# Screening point defects in crystals that contain zirconium by change in volume per atom

We search 16 point defects in crystals that contain zirconium for a change in volume per atom of 1.64 %, within 0.20 %, calculating one candidate at a time with PBE+D3(BJ) in VASP 6.6.1.

The table lists the distance to the site's neighbours of every candidate, taken from earlier calculations.

```
candidate   crystal structure                                               defect  mean distance to neighbours (Å)
ZrHfTiSe6                P3m1                                             16.7% Br                           2.7490
ZrHf2SeS5                P3m1                           As-doped, cell of 36 atoms                           2.6480
ZrHf3Se5S3               P3m1                           Bi-doped, cell of 36 atoms                           2.8144
ZrSn2Se5S                P3m1                           Al-doped, cell of 36 atoms                           2.5910
ZrHfTi2Se8               P2/m                           As-doped, cell of 24 atoms                           2.6730
ZrGeSeS3                 P3m1                                              16.7% P                           2.6186
ZrTiTe4                  P2/m                           Al-doped, cell of 24 atoms                           2.7976
ZrCl3                P6_3/mcm                                               25% Hf                           2.5046
ZrBr3                P6_3/mcm                                              5.56% I                           2.8788
ZrHfTi2S8                P2/m                            V-doped, cell of 24 atoms                           2.4019
ZrS2                CdI2 type                           Ga-doped, cell of 27 atoms                           2.4985
ZrHfS4                  P-3m1                           Al-doped, cell of 24 atoms                           2.4430
ZrTe2               CdI2 type  5.56% Br, −0.75% biaxial strain in the (0001) plane                           2.8032
ZrHfCl8                    P2                           Te-doped, cell of 30 atoms                           2.9283
ZrHf3Se4S4               P3m1                            P-doped, cell of 36 atoms                           2.5228
ZrHfNbS6                   Cm                                              8.33% P                           2.5211
```

Earlier results for point defects in crystals that contain zirconium show that those with a larger distance to the site's neighbours mostly have a larger change in volume per atom. We use this to guide the choice.

We start with Al-doped ZrSn2Se5S, whose change in volume per atom comes out at -2.31 %. The value is too low. Next comes Te-doped ZrHfCl8, whose distance to the site's neighbours of 2.9283 Å is larger, and it gives 1.87 %. A straight line through the last two results puts the target at a distance to the site's neighbours of about 2.9097 Å. Of the candidates left, ZrBr3 with 5.56% I comes nearest (2.8788 Å), and it gives 2.01 %. ZrBr3 with 5.56% I goes the wrong way. The rule of thumb fails here, and other factors besides the distance to the site's neighbours matter. Since the value lies above the target, we move to a smaller distance to the site's neighbours and take Bi-doped ZrHf3Se5S3, at 2.8144 Å. It yields 1.80 %. The result lies within the tolerance of the target, which makes this the crystal we seek.